The question is which of 10 crystals that contain indium has a density of states near the Fermi level of 0.408 states/eV per atom, within 0.006 states/eV per atom. I answer it by calculating the candidates one after another with PBE in Quantum ESPRESSO 7.5.

For each candidate, the mean nearest-neighbour distance from earlier calculations is listed below.

```json
[
  {"candidate": "InB2Sb3", "structure": "P3m1", "mean nearest-neighbour distance (Å)": 2.4011},
  {"candidate": "InSe", "structure": "rock salt", "mean nearest-neighbour distance (Å)": 2.9596},
  {"candidate": "InCu", "structure": "CsCl type", "mean nearest-neighbour distance (Å)": 2.8438},
  {"candidate": "InPd", "structure": "CsCl type", "mean nearest-neighbour distance (Å)": 2.8577},
  {"candidate": "In3Au3Sb2", "structure": "Pmm2", "mean nearest-neighbour distance (Å)": 2.8023},
  {"candidate": "In2PN", "structure": "P3m1", "mean nearest-neighbour distance (Å)": 2.2921},
  {"candidate": "YIn3", "structure": "Cu3Au type", "mean nearest-neighbour distance (Å)": 3.2875},
  {"candidate": "In3Te2S", "structure": "P-3m1", "mean nearest-neighbour distance (Å)": 2.9706},
  {"candidate": "Al3In", "structure": "Cmmm", "mean nearest-neighbour distance (Å)": 2.9830},
  {"candidate": "InCu2Sb", "structure": "P-6m2", "mean nearest-neighbour distance (Å)": 2.6248}
]
```

To choose the next candidate, I relied on earlier results for crystals that contain indium: in these, a larger mean nearest-neighbour distance mostly comes with a higher density of states near the Fermi level.

The first candidate is YIn3, with a density of states near the Fermi level of 0.463 states/eV per atom.

The value is above the target. I therefore chose Al3In, with its smaller mean nearest-neighbour distance of 2.9830 Å, and got 0.404 states/eV per atom.

This is the crystal I was looking for, so the search ends after two runs.